The aim is to find, among 8 crystals that contain nickel, a crystal whose volume per atom is 8.869 Å³ to within 0.100 Å³. The volume per atom was computed with optB88-vdW in VASP, one candidate at a time.

The mean atomic mass of every candidate is known in advance and is listed below.

| candidate | structure | mean atomic mass (u) |
|---|---|---|
| CoNiO3 | R-3 | 33.12 |
| VAlNi2 | Heusler | 48.83 |
| NiPt3 | Cu3Au type | 160.98 |
| TiNi3 | Cu3Au type | 55.99 |
| CoNiS3 | R-3 | 42.76 |
| NiIr11 | P-6m2 | 181.09 |
| NiPtGe2 | Pmc2_1 | 99.76 |
| CoNiSe3 | R-3 | 70.91 |

For crystals that contain nickel, earlier results indicate that the volume per atom is mostly larger where the mean atomic mass is higher. The choice of candidates follows this trend.

Starting with TiNi3, we obtain a volume per atom of 11.666 Å³. This is above the target, so we turned to CoNiO3, whose mean atomic mass of 33.12 u is lower. Its result is 8.883 Å³. This crystal therefore meets the requirement, and no further candidates need to be calculated.